# Screening crystals of three elements for a target density

To identify which of 12 crystals of three elements has a density of 4.40 g/cm³, within 0.09 g/cm³, candidates are calculated singly with SevenNet-l3i5+D3(BJ) in SevenNet.

For every candidate, the mean atomic mass is known in advance, as listed here.

| candidate | structure | mean atomic mass (u) |
|---|---|---|
| YScF6 | P-3m1 | 30.98 |
| Sn3Se4S2 | Cm | 81.79 |
| Ge2CO6 | C2 | 28.14 |
| AlIn2N3 | Imm2 | 49.77 |
| Mg3ZnO4 | Pm-3m | 25.29 |
| MgSnO2 | P2_1/m | 43.75 |
| Zr2N2O | I4/mmm | 45.29 |
| AlIn2P3 | P3m1 | 58.26 |
| ZnHgS2 | R3m | 82.52 |
| PbTiO3 | R3m | 60.61 |
| Li2BiF5 | I4/m | 39.73 |
| HfSi3O8 | C2 | 32.56 |

In earlier results for crystals of three elements, the density is mostly higher when the mean atomic mass is higher. This relation is used to select the next candidate.

For Ge2CO6, the first candidate, the density comes out as 4.12 g/cm³. The result is too low. The next candidate, HfSi3O8, has a higher mean atomic mass (32.56 u) and gives 3.13 g/cm³. The result for HfSi3O8 moved away from the target, contrary to the working rule, so the mean atomic mass does not determine the outcome alone. The search continues. With the result too low, the search turns to a higher mean atomic mass. AlIn2N3, with 49.77 u, gives 5.99 g/cm³. Linear estimation from the last two results places the target near a mean atomic mass of 40.20 u. The closest remaining candidate is Li2BiF5, at 39.73 u, which gives 4.34 g/cm³. This crystal therefore meets the criterion, and the search stops after four runs.